At which biaxial strain in the (0001) plane does the density of TaS2 (R3m) reach 7.01 g/cm³, within 0.02 g/cm³? We answer this with rVV10 calculations in the unnamed plane-wave code. The settings available for the runs are -2, -1, 0, +1 and +2 %, and no others.

The search opens with a run at 0 %, which gives 6.78 g/cm³. So far the result is too low. We know that stretching a crystal usually lowers its density, so the next run uses -2 %. It gives 7.02 g/cm³. That result is close enough to the target of 7.01 g/cm³, and we stop after two runs.